VASP 6.6.1 calculations with PBE guide the search. The target is an in-plane stress of -7.98 GPa for RuSb2 (Pnnm), within 0.70 GPa. We vary the biaxial strain in the (001) plane. The runs exist for -2.4, -1.2, +1.2 and +2.4 %, and for no other settings.

We start at +2.4 %. The result is 6.50 GPa. Physics points the way here: more stretching needs more tensile stress. With the value too high, we pick -1.2 %. The result is -3.87 GPa.

The linear estimate from the last two runs is about -2.6 %. The nearest setting we can use is -2.4 %. The result is -8.12 GPa. We are within the tolerance now, and the search stops after three runs.